Among 16 crystals with the cubic Laves structure, the search looks for one whose elastic constant C12 comes to 85 GPa, give or take 6 GPa, calculating candidates one by one with PET-OMAD-S in UPET 0.3.1.

Earlier calculations already provide the mean nearest-neighbour distance of each candidate, listed in the table below.

| candidate | mean nearest-neighbour distance (Å) |
|---|---|
| ZrV2 | 2.7120 |
| CsSb2 | 3.4532 |
| MgPt2 | 2.7667 |
| LiPt2 | 2.7456 |
| V2Mo | 2.5855 |
| KBi2 | 3.5297 |
| RbSb2 | 3.4128 |
| CaPd2 | 2.8439 |
| YRh2 | 2.7812 |
| RbBi2 | 3.5578 |
| LaNi2 | 2.7048 |
| V2W | 2.5838 |
| Cu2Pt | 2.4967 |
| NaBi2 | 3.4639 |
| NbW2 | 2.7788 |
| CsBi2 | 3.5957 |

For crystals with the cubic Laves structure, previous calculations show that those with a larger mean nearest-neighbour distance usually have a lower elastic constant C12, and the search makes use of this trend.

1. First in line is MgPt2, with a calculated elastic constant C12 of 139 GPa.
2. Being too high, the result points towards a larger mean nearest-neighbour distance, so RbSb2 is tried next. Its mean nearest-neighbour distance is 3.4128 Å, and it yields 25 GPa.
3. The value lies below the target. A smaller mean nearest-neighbour distance is needed, and CaPd2, with 2.8439 Å, gives 86 GPa.

That is within the tolerance, so this crystal is the one the search was looking for, found after three runs.